At which pressure does the band gap of GeSn3O4 (C2/m) come to 1.48 eV, within 0.02 eV? This is determined with rev-vdW-DF2 in VASP. Computations were restricted to 0, 1.5, 3, 4.5 and 6 GPa.

The first run, at 0 GPa, gives 1.65 eV. The first run used an extreme setting and gave a value above the target, so only settings on one side remain. The next is 1.5 GPa, which gives 1.53 eV.

Since the last step fell short, the run at 3 GPa, further in the same direction, follows and gives 1.45 eV. No setting meets the tolerance. The target 1.48 eV lies between the results for the neighbouring settings 1.5 GPa and 3 GPa, and neither is close enough. The closest is 3 GPa, with 1.45 eV. Linear interpolation reaches the target at about 2.4 GPa.